Finding the biaxial strain in the (001) plane that gives Al4GaP5 (I-4m2) a chosen mean nearest-neighbour distance

The goal is a mean nearest-neighbour distance of 2.4085 Å for Al4GaP5 (I-4m2), with a tolerance of 0.0009 Å. We vary the biaxial strain in the (001) plane and calculate each case with GFN1-xTB in tblite. Only a fixed set of settings can be run: -1, -0.5, 0, +0.5 and +1 %.

We start at 0 %. The result is 2.4058 Å. Here the result is too low. Since stretching a crystal usually moves its atoms apart, we can tell where to look rather than guess. The next run uses +0.5 %, and it yields 2.4101 Å. No available setting meets the target. Between the neighbours 0 % and +0.5 % the result crosses 2.4085 Å, but both miss it by more than the tolerance. The nearer one is +0.5 %, which gives 2.4101 Å. Drawing a straight line between them, we would expect the target at about +0.31 %.